Here is the question. At which biaxial strain in the (111) plane does the maximum zone-centre phonon frequency without LO shift of K2NaAlF6 (Fm-3m) reach 543.92 cm⁻¹, within 0.70 cm⁻¹? We answer it with PBE calculations in Quantum ESPRESSO 7.5. The catch is that runs exist for -0.75, 0, +0.75 and +1.5 % and for nothing in between.

Start with 0 %. The value comes out at 551.90 cm⁻¹.
We are above the target. To learn which way to move, we run at +1.5 %. The result is 543.59 cm⁻¹.
This meets the target 543.92 cm⁻¹ within the tolerance. No more runs are needed.
An interpolation between the runs puts exactly 543.92 cm⁻¹ at roughly +1.440 %.